### Selection of films with (110) faces that contain gold by work function

The question was which of 13 films with (110) faces that contain gold had a work function of 5.055 eV, within 0.040 eV. It was answered by PBE calculations in the unnamed code, one candidate after another. Earlier calculations had already given the mean nearest-neighbour distance for every candidate, as shown in the following table.

```
candidate,crystal structure,film,mean nearest-neighbour distance (Å)
Zn2AuPd(110),Heusler,8.8 Å,2.649
CuAuPtRu(110),Pmm2,4.5 Å,2.597
Au2PbP2(110),Cmcm,6.4 Å,2.435
TiZn2Ni2Au(110),P4mm,4.2 Å,2.483
In2Au(110),antifluorite,4.7 Å,2.885
CuAu(110),P4/mmm,8.2 Å,2.678
CoAu(110),P4/mmm,3.9 Å,2.488
ScAuSn(110),half-Heusler,20.7 Å,2.797
CoNi2AuSi4(110),–,"9 Å, Au at the surface",2.325
InAuSn(110),C2/m,10.7 Å,2.801
CoCuAuPt(110),Pmm2,6.7 Å,2.603
Ni2Cu2Ag2AuSn(110),–,"9 Å, Au at the surface",2.600
Hf4CuAuPt2(110),–,"9 Å, Au at the surface",2.791
```

Candidates were chosen using a trend seen in earlier results for films with (110) faces that contain gold, where a larger mean nearest-neighbour distance mostly came with a smaller work function. The first calculation, for CuAu(110), gave a work function of 4.891 eV. To raise the value, a smaller mean nearest-neighbour distance was needed. CoCuAuPt(110), with a mean nearest-neighbour distance of 2.603 Å, came next and gave 5.057 eV. This crystal satisfied the target within the tolerance, and no further candidates were checked.